### Matching a target band gap within a set of crystals that contain selenium

Calculations with PBEsol, performed in GPAW 26.7.0 for one candidate at a time, are used to find which of 11 crystals that contain selenium has a band gap of 1.9 eV to within 0.1 eV. Structural relaxation was carried out beforehand with a different method, r2SCAN.

The following table gives the known mean atomic mass for every candidate.

| candidate | structure | mean atomic mass (u) |
|---|---|---|
| ZnCu2PbSe4 | I-4 | 89.4 |
| TeSeO4 | Ima2 | 45.1 |
| MgAu2SiSe3S | Cm | 89.4 |
| BaZrSe3 | Pnma | 93.1 |
| ZnSe | zinc blende | 72.2 |
| PdSe2 | Pa-3 | 88.1 |
| Cd2TeSe | P4/nmm | 107.8 |
| AlAgSe2 | I-42d | 73.2 |
| AlCuSeS | Pmm2 | 50.4 |
| Ga2TeSeS | Cc | 75.6 |
| Zn2BeSeS2 | P3m1 | 47.1 |

Among crystals that contain selenium, a higher mean atomic mass has in earlier results mostly gone with a smaller band gap, and the selection is guided accordingly.

ZnSe is calculated first. Its band gap is 1.2 eV. The value is below the target. A lower mean atomic mass is therefore sought, and AlCuSeS (50.4 u) is calculated next, giving 0.9 eV. Against the expected tendency, AlCuSeS gives a value further from the target. This shows that the mean atomic mass alone does not determine the outcome, and the search proceeds. Since the result is too low, the search moves to a lower mean atomic mass. The candidate TeSeO4, whose mean atomic mass is 45.1 u, gives 2.8 eV. A linear estimate from the two latest results gives a mean atomic mass of approximately 47.6 u. Of the candidates not yet calculated, Zn2BeSeS2 lies nearest at 47.1 u, and it yields 1.9 eV. Accordingly, this is the crystal sought, and the search is concluded.